Which of 12 crystals of space group Imma has a volume per atom of 9.94 Å³, within 0.70 Å³? We answer this one candidate at a time. Each calculation uses SevenNet-l3i5 in SevenNet.

For every candidate, the mean atomic mass is already known. It is listed below.

```
candidate  mean atomic mass (u)
ZrFeCo                     68.7
LaZn2                      89.9
RbTeSeO6                   43.1
Mg3ZnO4                    25.3
CsTeSeO6                   48.4
Ge2Sn                      88.0
CaTiO3                     27.2
AlInO3                     38.0
VO2                        27.6
K2Mg2SbAs                  53.9
Al2CuS2O2                  30.5
KTeSeO6                    38.0
```

Earlier results for crystals of space group Imma show a pattern. Those with a higher mean atomic mass mostly have a larger volume per atom. This guides the choice. The search begins with ZrFeCo. It gives 14.23 Å³. The value is too high. We choose K2Mg2SbAs, whose mean atomic mass is lower, at 53.9 u. It returns 30.46 Å³. The value for K2Mg2SbAs moved further from the target. The tendency with mean atomic mass does not hold here. The search proceeds. I need a lower value, so I go to a crystal with a lower mean atomic mass. For Mg3ZnO4, with 25.3 u, I get 9.79 Å³. The search ends with Mg3ZnO4. Its value, 9.79 Å³, meets the target. It took three runs.